This search looks for the pressure that gives Ti2InN (P6_3/mmc) a density of 6.78 g/cm³, within 0.03 g/cm³. Each run is a calculation with SevenNet-l3i5 in SevenNet. The calculations could be run only at 0, 3, 6, 9 and 12 GPa.

The search begins at 0 GPa, which gives 6.38 g/cm³. The value stands too low at this point. Because pressure raises the density, the right move is clear. The search goes to 3 GPa. There it finds 6.52 g/cm³. Following a straight line through the last two points leads to about 8.6 GPa. The nearest setting on offer is 9 GPa, and it yields 6.77 g/cm³. That is within the tolerance, so the search ends here.

The table below lists every run described above, in the order in which it was made.

\begin{tabular}{lr}
\hline
pressure (GPa) & density (g/cm³) \\
\hline
0 & 6.38 \\
3 & 6.52 \\
9 & 6.77 \\
\hline
\end{tabular}